C (diamond): width of the top valence band against isotropic strain

The workflow varies the isotropic strain for C (diamond). It stops when the calculated width of the top valence band is within 0.04 eV of 9.42 eV. All runs use r2SCAN in the unnamed code. Calculations are restricted to the settings -3, -2.5, -2, -1, -0.5 and 0 %.

A first calculation is made at 0 %. It returns 8.75 eV.

The first run used the setting at one end of the range, and its value is too low. Only settings on one side of it remain. The next run uses -1 %. It gives 9.02 eV.

The linear estimate through the two latest points is -2.48 %. Rounded to an available setting, this is -2.5 %. The calculation there gives 9.44 eV.

This value lies within the tolerance. The search is complete after three runs.

The table that follows gives all runs in the sequence in which they were carried out.

<table>
<tr><th>strain (%)</th><th>top valence band width (eV)</th></tr>
<tr><td>0</td><td>8.75</td></tr>
<tr><td>-1</td><td>9.02</td></tr>
<tr><td>-2.5</td><td>9.44</td></tr>
</table>